Choice of biaxial strain in the (001) plane for a target volume per atom in NbVCN (P4/mmm)

The biaxial strain in the (001) plane at which the volume per atom of NbVCN (P4/mmm) equals 9.97 Å³, to within 0.04 Å³, is found by calculations in VASP 6.6.1 with PBEsol. Runs can be carried out at -2.4, -1.2, 0, +1.2 and +2.4 % and at no other setting.

Starting at -1.2 % gives 9.58 Å³. The current result is too low. It is known that stretching a crystal usually gives it more volume. The search therefore moves to +1.2 %, which yields 9.95 Å³. The deviation from the target 9.97 Å³ is within the tolerance. The search ends here.